### Finding the right formation energy among crystals that contain selenium

Among 9 crystals that contain selenium, is there one whose formation energy comes to -0.8949 eV/atom, within 0.0300 eV/atom? The formation energy of each candidate is worked out in turn, using PBE in Quantum ESPRESSO 7.5. For every candidate, the mean atomic mass is known in advance:

| candidate | structure | mean atomic mass (u) |
|---|---|---|
| SiSnSe4 | I-4 | 77.1 |
| AuSnTeSe | R3m | 130.6 |
| Sn4Te2SeS | Pmm2 | 105.1 |
| Ag3AsSe3 | R3c | 90.8 |
| Ge4Te3Se | R3m | 94.0 |
| Sc2GaInSe6 | R3 | 74.8 |
| Mg3Cd5SeS7 | R3m | 58.6 |
| HgPb3Se4 | R-3m | 142.3 |
| Rb4MoSe3S | R3m | 78.5 |

Earlier results for crystals that contain selenium show that those with a higher mean atomic mass mostly have a higher formation energy as well, which helps to guide the choice.

The search opens with SiSnSe4, and the result is -0.3799 eV/atom. To bring the value down, the next choice has a lower mean atomic mass: Mg3Cd5SeS7, at 58.6 u, giving -0.9156 eV/atom. That settles it: this is the crystal that meets the target of -0.8949 eV/atom.